This entry tracks a search for the biaxial strain in the (0001) plane that brings the band gap of SnS2 (R-3m) to 2.29 eV, within 0.01 eV, using HSE06+D3(BJ) calculations in the unnamed plane-wave code. Calculations are available only at the following settings: -1.6, -0.8, 0, +0.8 and +1.6 %.

At 0 %, the starting point, the result is 2.16 eV. That is too low, and one run alone does not show which way to move, so a second run was made at +0.8 %. It gives 2.06 eV. From the last two runs, a linear estimate places the target at about -1.04 %. At -0.8 %, the closest available setting, the result is 2.26 eV. The direction was right, but the step fell short. The next run, at -1.6 %, gives 2.29 eV. That is close enough to the target of 2.29 eV, and the search ends.